**Adjustment of thickness of a film with (110) faces to set the electron affinity of InSb (zinc blende)**

Calculations with PBE in VASP 6.6.1 were used to find the thickness of a film with (110) faces giving InSb (zinc blende) an electron affinity of 4.12 eV, within 0.02 eV. The set of settings was fixed in advance at 4.7, 9.4, 14.1 and 18.8 Å, so runs could be made at these values only.

The search began at 9.4 Å, which gave 3.87 eV.

Too low so far. One run alone could not show the direction, and a second was made at 4.7 Å, with 3.77 eV.

The wrong way: a run on the other side, at 14.1 Å, gave 4.12 eV.

The result fell within the tolerance, and no further runs were needed.

The runs were made in the following order.

```
thickness (Å)  electron affinity (eV)
9.4                              3.87
4.7                              3.77
14.1                             4.12
```